Among 8 crystals that contain nitrogen, I looked for one with a minimum direct gap of 1.1 eV, within 0.1 eV, calculating one at a time with rev-vdW-DF2 in VASP. Before these calculations, I relaxed the structures with LDA.

Each candidate's mean atomic mass was known in advance:

\begin{tabular}{lrr}
\hline
candidate & structure & mean atomic mass (u) \\
\hline
HfSi5N8 & I-4 & 30.78 \\
Sc3In2N5 & Immm & 43.45 \\
Hf3N4 & Fd-3m & 84.50 \\
Ge3N4 & Fd-3m & 39.13 \\
ZrSi5N8 & I-4 & 24.55 \\
Si5GeN8 & I-4 & 23.22 \\
Zr3N4 & Fd-3m & 47.10 \\
TiSi5N8 & I-4 & 21.45 \\
\hline
\end{tabular}

The guide here was a trend from earlier results for crystals that contain nitrogen, in which a higher mean atomic mass mostly comes with a smaller minimum direct gap.

Starting with Zr3N4, I got a minimum direct gap of 0.7 eV. That is too low, so the next candidate needed a lower mean atomic mass: Ge3N4, with 39.13 u. It gave 2.3 eV. Drawing a straight line through the last two points suggests a mean atomic mass of roughly 45.11 u. The closest remaining candidate is Sc3In2N5, at 43.45 u, which gave 1.1 eV. The target is met by Sc3In2N5, with 1.1 eV, and the search needed three runs.